### Target volume per atom for Si3N4 (P6_3/m), varying the strain along [1-100] under uniaxial stress

This search looks for the strain along [1-100] under uniaxial stress that brings the volume per atom of Si3N4 (P6_3/m) to 10.607 Å³, within 0.007 Å³, using CHGNet 0.3.0 in the chgnet package. Possible settings: -3, -2, -1 and 0 % only.

A first calculation at 0 % yields 10.649 Å³.

Stretching a crystal usually gives it more volume. With the current value too high, that points to -2 %, which gives 10.554 Å³.

A linear estimate from the last two runs points to about -0.9 %. The closest available setting, -1 %, gives 10.606 Å³.

The search ends with this run, as the result lies within the tolerance.